### Screening of crystals that contain silicon for a chosen shear modulus

Among 14 crystals that contain silicon, we search for one with a shear modulus of 58.0 GPa within 5.0 GPa. Candidates are computed one by one using PBEsol in GPAW. Earlier calculations give the volume per atom of each candidate, as listed below.

```
candidate	volume per atom (Å³)
SiCO4 (F-43m)	13.49
Si2GeSnO8 (Cmm2)	9.31
BaSiF6 (R-3m)	13.09
SiO2 (rutile)	7.96
Ru4Si3Ge (R3)	13.23
TiTaSi2Ge2 (F222)	14.89
TiSiO4 (Cmmm)	9.18
Si7Ge (P-4m2)	20.44
SiSn (Imm2)	26.76
HfSiC2 (P6_3mc)	13.08
Ag2SiTe3 (Cmc2_1)	29.27
MgSiN2 (I-42d)	10.67
Ti3Ta3SiGe2 (P-62m)	15.80
HfSiTe (P4/nmm)	20.88
```

Earlier results for crystals that contain silicon indicate that those with a larger volume per atom mostly have a lower shear modulus, which is used to guide the search.

Starting with Ag2SiTe3 yields 15.9 GPa. Since the value is too low, SiSn is tried next, having a smaller volume per atom of 26.76 Å³. It yields 35.2 GPa. A smaller volume per atom is needed, and HfSiTe (20.88 Å³) is calculated next, returning 46.0 GPa. A straight line through the last two results puts the target at a volume per atom of about 14.35 Å³. Closest among those left is TiTaSi2Ge2 (14.89 Å³), which gives 114.2 GPa. Linear estimation from the latest pair suggests a volume per atom near 19.83 Å³, so Si7Ge (20.44 Å³) is next, yielding 60.0 GPa. The result matches the target of 58.0 GPa, so this crystal is the one sought.